### A hunt through indium-doped crystals for a given change in volume per atom

Candidate by candidate, PBEsol calculations in the unnamed code test 12 indium-doped crystals for a change in volume per atom within 0.100 % of 3.397 %. Each candidate's distance to the site's neighbours comes from earlier calculations and appears in the table below.

```
candidate   crystal structure                                                                defect  mean distance to neighbours (Å)
CaHg                     Cmmm     In-doped, +1% biaxial strain in the (110) plane, cell of 32 atoms                           3.2768
TiSnS4                   Imma                                            In-doped, cell of 36 atoms                           2.6222
GeSn4Te5                   I4                                            In-doped, cell of 40 atoms                           3.1479
AlGa3O6                    R3                                            In-doped, cell of 40 atoms                           2.1247
Cd6Se5S                    R3                                            In-doped, cell of 24 atoms                           2.6516
MgSiO3                   Cmcm                                            In-doped, cell of 60 atoms                           2.0840
Sr2TiFeO6              P4/mmm                                            In-doped, cell of 40 atoms                           2.0888
CdS                       R3m  In-doped, −0.75% biaxial strain in the (111) plane, cell of 32 atoms                           2.5102
MgHg4Te5                I-4m2                                            In-doped, cell of 30 atoms                           2.8398
ZnCd3HgTe5                 Cm                                            In-doped, cell of 30 atoms                           2.8538
BaSi2                  P4_332                                            In-doped, cell of 24 atoms                           2.6213
Sr2Ti3O8                 C2/m                                            In-doped, cell of 26 atoms                           2.1720
```

For indium-doped crystals, earlier results link the two properties in opposite directions: where the distance to the site's neighbours is larger, the change in volume per atom is mostly smaller. That pattern steers the search. The search starts with In-doped MgHg4Te5. Its change in volume per atom is 1.081 %. To raise the value, we try In-doped AlGa3O6, with a distance to the site's neighbours of 2.1247 Å, which is smaller. It returns 2.905 %. The result falls short. The next candidate, In-doped MgSiO3, has a smaller distance to the site's neighbours of 2.0840 Å and yields 3.483 %. This crystal fits the target, and the search finishes after three runs.